**Selecting one of the crystals of space group F-43m by its Debye temperature**

Among 16 crystals of space group F-43m, we look for a Debye temperature of 181.5 K. A deviation of up to 20.0 K is accepted. Candidates are calculated one by one with PBE, using CP2K 2026.2.

For every candidate, we already know the mean atomic mass:

```
candidate   mean atomic mass (u)
SiGeO4                        27
HfSiO4                        45
MnAlCoSi                      42
ZrSiO4                        31
SiGe2Pb                       95
TaNbW2                       160
TaMnAlRh                      91
GeSnO4                        43
LaYMgOs                      111
SiCO4                         17
BaSrZrTiO6                    46
TaMnAlCo                      80
TiCO4                         21
BaSrHfTiO6                    55
TiGeO4                        31
SiGe5N8                       36
```

For crystals of space group F-43m, a higher mean atomic mass mostly means a lower Debye temperature. We use this to choose the next candidate.

First candidate: GeSnO4. Result: 292.6 K. Since the result is too high, we choose a crystal with a higher mean atomic mass. This is TaMnAlCo, at 80 u. Its result is 493.9 K. This is further from the target, not closer. So mean atomic mass does not explain everything. The search continues after TaMnAlCo. Since the result is too high, we choose a crystal with a higher mean atomic mass. This is LaYMgOs, at 111 u. Its result is 179.7 K. The result is within the tolerance of the target. We have found the crystal.